Calculations with r2SCAN in VASP were made, one candidate at a time, to find which of 11 films with (100) faces had an electron affinity of 3.068 eV within 0.070 eV.

For each candidate the band gap was known from earlier calculations, as listed in the following table.

| candidate | crystal structure | film | band gap (eV) |
|---|---|---|---|
| SrHBr(100) | P4/nmm | 10.5 Å | 4.26 |
| Ga2In3As5(100) | Imm2 | 6.3 Å | 0.73 |
| Ge(100) | P4_32_12 | 8.9 Å, H-capped | 1.38 |
| AlGa2Sb3(100) | I-4m2 | 6.6 Å | 0.29 |
| Rb2SiI5Br(100) | I4mm | 7.9 Å | 1.05 |
| Ga2In3P5(100) | I-4m2 | 4.0 Å | 1.68 |
| Ca3H2I4(100) | I4/mmm | 17.9 Å | 3.13 |
| AlInTl2Se4(100) | I-42m | 12.0 Å | 1.23 |
| NaAlSi(100) | P4/nmm | 8.2 Å | 0.22 |
| SiGe4(100) | C2/m | 5.7 Å, H-capped | 2.02 |
| GaB2N3(100) | Imm2 | 4.1 Å | 1.41 |

Earlier results for films with (100) faces showed that those with a larger band gap mostly had a smaller electron affinity. This guided the choice of candidates.

The first candidate was SrHBr(100), with an electron affinity of 1.201 eV. Since the value fell short of the target, SiGe4(100), with its smaller band gap of 2.02 eV, was taken next, giving 3.101 eV. This one fell within the tolerance and was taken as the result of the search for 3.068 eV.